Matching a target melting point among crystals that contain magnesium

Calculations with r2SCAN, run in VASP, are made one candidate at a time to find which of 9 crystals that contain magnesium reaches a melting point of 1580.7 K, within 20.0 K. Melting points come from a machine-learned potential, with a correction to r2SCAN.

The formation energy of each candidate is known from earlier calculations and is listed below.

```
candidate             formation energy (eV/atom)
MgTe (zinc blende)                         −1.06
MgSe (rock salt)                           −1.46
MgSe (zinc blende)                         −1.47
MgGeAs2 (I-42d)                            −0.37
LaMg2 (cubic Laves)                        −0.16
Mg2Ge (antifluorite)                       −0.35
MgAu (CsCl type)                           −0.63
Mg2Si (antifluorite)                       −0.20
MgAg (CsCl type)                           −0.22
```

For crystals that contain magnesium, earlier results suggest that the formation energy and the melting point tend to move in opposite directions. Candidates with a higher formation energy are therefore expected to have a lower melting point.

The search begins with Mg2Ge. Its melting point is 1457.4 K. Too low. A lower formation energy should help, so MgGeAs2 (−0.37 eV/atom) comes next and yields 991.8 K. The result for MgGeAs2 moved away from the target, against the rule of thumb, so the formation energy does not account for everything. The search goes on. Since the value is too low, we turn to MgSe (zinc blende), with a lower formation energy of −1.47 eV/atom. The result is 1578.5 K. That matches the target of 1580.7 K, so this is the crystal that was sought.